### Finding the biaxial strain in the (010) plane that gives Ca2SnSb (Amm2) a chosen mean nearest-neighbour distance

The aim is to find the biaxial strain in the (010) plane at which the mean nearest-neighbour distance of Ca2SnSb (Amm2) reaches 3.1522 Å, within 0.0020 Å. Calculations with MACE-MPA-0 in MACE answer this. Runs could be carried out at 0, +0.8, +1.6 and +2.4 % and at no other setting.

At 0 %, the result is 3.1305 Å. The value obtained so far was too low. It is known that stretching a crystal usually moves its atoms apart. The next run therefore used +1.6 %, on the side this points to. It gave 3.1626 Å. A linear estimate from the last two results points to about +1.08 %. The run at +0.8 %, the closest available setting, gives 3.1509 Å. This value is within the tolerance. The search ends after three runs.

The complete set of runs is given below in the order of execution.

```
strain (%)	mean nearest-neighbour distance (Å)
0	3.1305
1.6	3.1626
0.8	3.1509
```